We look for the biaxial strain in the (001) plane at which Zn2SeS (P-4m2) has a volume per atom of 21.57 Å³, within 0.02 Å³, using PBEsol calculations in SIESTA. Calculations are available only at the following settings: 0, +0.75, +1.5 and +2.25 %.

The first run, at +0.75 %, gives 21.47 Å³. So far the result is too low. It is known that stretching a crystal usually gives it more volume. The search therefore continues with +2.25 % and obtains 21.68 Å³. The linear estimate from the last two runs is about +1.46 %. We take +1.5 %, the nearest setting available, and obtain 21.58 Å³. That falls within the tolerance, which ends the search. It took three runs in total.